The aim is to find, among 11 crystals of space group I-42m that contain sulfur, one with a shear modulus of 13 GPa (tolerance 1 GPa). Candidates are calculated one by one using PET-OMAD-S in UPET 0.3.1.

The table below lists the volume per atom of each candidate, taken from earlier calculations.

| candidate | volume per atom (Å³) |
|---|---|
| NbCu3S4 | 18.1 |
| Li4Cu3AgS4 | 14.7 |
| Cu2HgSiS4 | 18.7 |
| Pt4Te3S | 24.2 |
| Ag3AsS4 | 21.9 |
| Cu2ZnSnS4 | 19.4 |
| Hf4SiGe3S4 | 16.7 |
| SrCu2SiS4 | 19.2 |
| Li4CuAg3S4 | 16.4 |
| Ag3PS4 | 20.8 |
| ZrZnCu2S4 | 19.3 |

Earlier results for crystals of space group I-42m that contain sulfur show that those with a larger volume per atom mostly have a lower shear modulus, and this guided the choice of candidates. Cu2HgSiS4 is calculated first and gives 28 GPa. With the result too high, the next choice is Ag3PS4, which has a larger volume per atom (20.8 Å³). The calculation gives 15 GPa. Taking the last two results as points on a straight line places the target at a volume per atom near 21.1 Å³. With 21.9 Å³, Ag3AsS4 is the nearest remaining candidate. It gives 13 GPa. The search ends with this crystal, whose result is within the tolerance.